# Setting the volume per atom of In2AsP (P-4m2) through the strain along [001] under uniaxial stress

The volume per atom of In2AsP (P-4m2) is to be brought to 27.110 Å³, within 0.020 Å³. The required strain along [001] under uniaxial stress is found by runs with PET-OMAD-S, done in UPET. Runs are possible only at 0, +1.5, +3 and +4.5 %.

First, 0 % is tried. It gives 26.783 Å³.

The present value is too low. The side to search is set by a known relation: stretching a crystal usually gives it more volume. Accordingly +1.5 % is used. It yields 26.892 Å³.

A straight line through the last two results points to about +4.5 %. The closest available setting, +4.5 %, gives 27.124 Å³.

The target of 27.110 Å³ is therefore reached within the tolerance. The search stops here.